A target minimum direct gap among crystals that contain platinum

Aim: among 9 crystals that contain platinum, find one with a minimum direct gap of 2.009 eV, within 0.060 eV. Candidates are calculated one by one with PBE in CP2K 2026.2. The volume per atom of every candidate is known from earlier calculations and listed below.

```
candidate      structure  volume per atom (Å³)
HgPtSe2             C2/m                 28.11
HfPtGe      half-Heusler                 19.62
Sr2PtSO6            C2/m                 14.73
Cs2PtI6            Fm-3m                 45.55
K2PtI6             Fm-3m                 41.87
Cs4PdPtF12          R-3m                 22.35
ZrPtGe      half-Heusler                 20.00
Sr2PtSeO6           C2/m                 15.66
Sr3CdPtO6           R-3c                 14.88
```

The choice is guided by earlier results for crystals that contain platinum: a larger volume per atom has mostly come with a smaller minimum direct gap.

First candidate: HfPtGe, with a minimum direct gap of 1.107 eV.

To go up, the next choice is Sr2PtSO6, whose volume per atom of 14.73 Å³ is smaller. It gives 2.066 eV.

This crystal is the one the search was looking for.